Using PBE in Quantum ESPRESSO 7.5, we calculate the minimum direct gap of 12 crystals of space group R-3c that contain oxygen one by one until a value of 5.1 eV, within 0.2 eV, is found. Structural relaxation had been carried out with PBEsol before the present calculations. The candidates and their known mean atomic mass are as follows.

```
candidate  mean atomic mass (u)
Y2O3                       45.2
In2O3                      55.5
LaGaO3                     51.3
Ba4PtO6                    76.4
LiBiO3                     52.8
Al2O3                      20.4
AlGaO3                     28.9
LiNbO3                     29.6
MgCO3                      16.9
YAlO3                      32.8
Ga2O3                      37.5
Sr4PtO6                    58.3
```

Among crystals of space group R-3c that contain oxygen, a higher mean atomic mass mostly goes with a smaller minimum direct gap, according to earlier results. The search uses this trend.

The calculation begins with Ga2O3 and yields 3.0 eV. Being below the target, the result calls for a lower mean atomic mass. The next candidate, MgCO3 at 16.9 u, gives 5.7 eV. A straight line through the two most recent results meets the target at a mean atomic mass near 21.5 u. The nearest remaining candidate, Al2O3 with 20.4 u, gives 6.2 eV. Against the rule of thumb, Al2O3 leads away from the target, indicating that the mean atomic mass alone does not decide the result. We continue the search. Being above the target, the result calls for a higher mean atomic mass. The next candidate, YAlO3 at 32.8 u, gives 5.2 eV. With a result matching 5.1 eV, this crystal is the one sought, identified after four runs.